How the strain along [111] under uniaxial stress controls the mean nearest-neighbour distance of CdTe (zinc blende)

In this exercise we ask at which strain along [111] under uniaxial stress the mean nearest-neighbour distance of CdTe (zinc blende) reaches 2.8180 Å, within 0.0010 Å. We answer the question with PET-OMAD-S calculations in UPET. For this task, the runs have been set up at -2.4, -1.2, 0, +1.2 and +2.4 % and at no other settings.

Our first run is at 0 %, and it comes out at 2.8128 Å. Our current result is too low, and we know that stretching a crystal usually moves its atoms apart. This tells us which side of the range to search, and the next run, with +1.2 %, gives 2.8154 Å. Fitting a straight line through the last two runs, we expect the target at about +2.4 %, so the next run is at +2.4 %, the nearest possible setting. It gives 2.8184 Å. This meets the target of 2.8180 Å within the tolerance, and the search is complete.